The aim is to find, among 14 crystals that contain aluminium, one with a minimum direct gap of 5.68 eV, to within 0.20 eV. The minimum direct gap is calculated with HSE06 in the unnamed code, one candidate at a time. The crystal structures had been relaxed beforehand with r2SCAN. Listed below is the mean atomic mass of each candidate, known beforehand.

```
candidate  structure  mean atomic mass (u)
ScAlO3          R-3c                  24.0
Al2O3         Cmc2_1                  20.4
ZrAl2PbO6        R32                  44.8
Al4AsP3          R3m                  34.5
AlIn2As3        Imm2                  80.2
Al2O3           R-3c                  20.4
Lu2ScAlO6       C2/m                  51.8
LuAlO3          R-3c                  50.0
AlIn2Sb3        Imm2                 103.7
Sc2AlGaN4        I-4                  30.3
Al2O3           C2/m                  20.4
AlIn2P3         Imm2                  58.3
LaAlO3          R-3c                  42.8
Al2O3           Cmcm                  20.4
```

Among crystals that contain aluminium, a higher mean atomic mass has mostly gone with a smaller minimum direct gap in earlier results. The choice follows this. The first candidate is LaAlO3, with a minimum direct gap of 5.38 eV. Too low, so the search moves to a lower mean atomic mass and takes Al4AsP3, with 34.5 u. The result is 3.01 eV. Contrary to the rule of thumb, the result for Al4AsP3 moves away from the target, so the mean atomic mass is only a rough guide. The search continues. As the value is below the target, Al2O3 (Cmc2_1) is chosen next for its lower mean atomic mass of 20.4 u. It yields 6.06 eV. The last result is too high, so a crystal with a higher mean atomic mass comes next: ScAlO3, at 24.0 u. It gives 5.78 eV. This crystal is the one sought, and the search ends.